Sought is the strain along [0001] under uniaxial stress at which Co3Ge2 (P-6m2) has a transverse strain of −0.161 % (within 0.030 %). Calculations with PBEsol in GPAW 26.7.0 are used for this. Runs may be carried out at -1.5, -0.75, +0.75 and +1.5 %, and at no other settings.

A first run at −1.5 % gives 0.325 %. Because a crystal that is stretched in one direction usually shrinks across it, a value that is too high indicates on which side the next setting should lie. The setting +0.75 % was taken and yielded −0.161 %. With −0.161 % at +0.75 %, the target is reached. The search took two runs.